To settle which thickness of a hydrogen-capped film with (11-20) faces yields an ionisation energy of 4.563 eV for SiGe3 (P3m1), within 0.030 eV, a series of PBE calculations was run in GPAW 26.7.0. Because runs can only be performed at 6, 8, 10 and 12 Å, the question comes down to choosing among these settings.

To begin with, a run at 12 Å gives 4.449 eV. The search began at the edge of the range, where the result turned out too low. That narrowed the options to settings on one side only, and the following run, with 8 Å, gives 4.740 eV. With the target caught between 8 Å and 12 Å, a run at 10 Å is the natural next step. It yields 4.569 eV. That falls inside the tolerance, which brings the search to a close.